The substitution energy across point defects in crystals that contain nitrogen and the search for a chosen value

The aim is to identify, among 12 point defects in crystals that contain nitrogen, one with a substitution energy of -2.5 eV within 0.3 eV, and to this end the candidates are calculated one at a time with MACE-MPA-0 in MACE. As a starting point, the table below collects the change in volume per atom of each candidate, as obtained in earlier calculations.

| candidate | crystal structure | defect | change in volume (%) |
|---|---|---|---|
| Mg2SiGeN4 | P2_1 | O-doped, cell of 32 atoms | 0.310 |
| CdSiN2 | R3m | S-doped, cell of 28 atoms | 3.294 |
| Al5InN6 | P31m | Zn-doped, cell of 36 atoms | 0.505 |
| Nb2CN | R-3m | Bi-doped, cell of 28 atoms | 3.847 |
| Hf4CN2 | I-4m2 | Zr-doped, cell of 35 atoms | 0.264 |
| HfTi3N2 | Amm2 | As-doped, cell of 24 atoms | 5.700 |
| Al2GaN3 | P3m1 | Zn-doped, cell of 48 atoms | 0.432 |
| Ti2NbN3 | P-3m1 | S-doped, cell of 24 atoms | 4.453 |
| TaNbCN | P3m1 | O-doped, cell of 32 atoms | 0.633 |
| In2AsN | R3m | O-doped, −2% biaxial strain in the (0001) plane, cell of 28 atoms | 0.154 |
| Si3N4 | P6_3/m | Rh-doped, cell of 42 atoms | 1.617 |
| In3AsPN | P3m1 | C-doped, cell of 24 atoms | 0.415 |

Previous results for point defects in crystals that contain nitrogen suggest a common trend: where the change in volume per atom is larger, the substitution energy is mostly higher as well, and the search draws on this. The search opens with Zn-doped Al5InN6, for which the substitution energy comes to 3.2 eV. Because the value exceeds the target, O-doped In2AsN is tried next, since its change in volume per atom of 0.154 % is smaller. It returns -2.7 eV. The search therefore ends with this crystal, which matches the target of -2.5 eV after two runs.